## Search among crystals of space group Pa-3 for a chosen Debye temperature

Among 8 crystals of space group Pa-3, which has a Debye temperature of 299.0 K, within 7.0 K? To find out, we calculated the Debye temperature of one candidate at a time with PBE+D3(BJ) in VASP. Below, the candidates are listed together with their mean nearest-neighbour distance from earlier calculations.

| candidate | mean nearest-neighbour distance (Å) |
|---|---|
| RuSe2 | 2.4696 |
| ZrTe2 | 2.9027 |
| PtAs2 | 2.4523 |
| HfSe2 | 2.6768 |
| HfS2 | 2.5497 |
| TiS2 | 2.4360 |
| ZrSe2 | 2.6974 |
| NiTe2 | 2.6050 |

In earlier results for crystals of space group Pa-3, the mean nearest-neighbour distance and the Debye temperature mostly move in opposite directions, so that a larger mean nearest-neighbour distance goes with a lower Debye temperature. We use this to pick candidates.

A first calculation for PtAs2 gives 368.1 K.

This is too high, so the next candidate should have a larger mean nearest-neighbour distance. We chose HfS2, with a mean nearest-neighbour distance of 2.5497 Å, which gives 302.9 K.

The search is complete: this is the crystal being looked for.